This search looks for the biaxial strain in the (0001) plane at which the strain normal to the plane of Sb2S3 (R-3m) equals 2.9 %, to within 0.3 %. All runs are done with PET-OMat-S+D3(BJ) in UPET. The search is limited to the settings -2.4, -1.2, +1.2 and +2.4 %, since runs are possible there and nowhere else.

Starting at -1.2 %, the calculation gives 1.4 %.

So far the result is too low. It is known that a crystal that is stretched in a plane usually gets thinner across it. This points to -2.4 % as the next setting, which gives 2.8 %.

This result is close enough to the target, so no further run is needed.